The goal is a density of 6.2 g/cm³, within 0.2 g/cm³. We test 14 crystals that contain oxygen one by one, using PBEsol in the unnamed plane-wave code.

The table lists the mean atomic mass of each candidate, which is already known.

```
candidate          structure  mean atomic mass (u)
ZnAlInO4                Imma                  38.7
Sr3Ta2O8                R-3m                  57.9
NiP2O6                   P-1                  24.1
VFeO3                    R3c                  31.0
CuHgPb2O4             P4/mmm                  92.8
Y2CoNiO6               P-6m2                  39.1
BiSbO4                 P-4m2                  65.8
In2O3                    R3m                  55.5
TaInO4              I4_1/amd                  60.0
HfSnO3      cubic perovskite                  69.0
ZrHfO4                I4_1/a                  55.6
ZrTiPb2O6               I4mm                  64.9
NaLi3Cu4O4              Imm2                  30.2
RuO2                I4_1/amd                  44.4
```

The choice follows a trend from earlier results for crystals that contain oxygen: where the mean atomic mass is higher, the density is mostly higher. We start with HfSnO3. It gives 8.3 g/cm³. This is too high, so a crystal with a lower mean atomic mass is next: RuO2, with 44.4 u. It gives 6.2 g/cm³. The result is close enough to 6.2 g/cm³, so this is the crystal looked for.